At which pressure does the mean nearest-neighbour distance of InTe (rock salt) reach 3.062 Å, within 0.006 Å? We answer this with a series of PBE calculations in CP2K 2026.2. Because the runs could be performed only at 0, 1.5, 3, 4.5 and 6 GPa, the search for the wanted value is restricted to these settings.

At 6 GPa, the initial run gives 3.036 Å.

The value so far was too low. Because pressure usually brings the atoms closer together, the next run used 4.5 GPa, which gave 3.060 Å. This meets the target of 3.062 Å within the tolerance, and the search stops.